## Share of P replaced by As and the lattice parameter a of CaAgP (P-62m)

This search looked for the share of P replaced by As that brought the lattice parameter a of CaAgP (P-62m) to 7.0663 Å, within 0.0070 Å, using PET-MAD-S 1.6 calculations in UPET. Runs were possible only at 0, 33.3, 66.7 and 100 %.

The search began at 66.7 %, which gave 7.1216 Å. Since the result was too high and a single run did not show the direction, 100 % was tried next. The value there was 7.1753 Å. From the last two runs, a linear estimate placed the target near 32 %. The closest setting that could be used was 33.3 %, where the value was 7.0695 Å. With 7.0695 Å at 33.3 %, the target was met and the search stopped after three runs.